Search for W4Se7S (P3m1): at what biaxial strain in the (0001) plane is the in-plane stress equal to -5.3 GPa, within 0.5 GPa? Each run is a PET-OMAD-S+D3(BJ) calculation in UPET 0.3.1. Runs are available only at -2, -1, +1 and +2 %.

At -1 %, the first run gives -2.8 GPa. Current value: too high. It is known that more stretching needs more tensile stress. That points to -2 %, which gives -5.6 GPa.

This is within the tolerance. The search ends. Exactly -5.3 GPa would lie at about -1.89 %, interpolated between runs.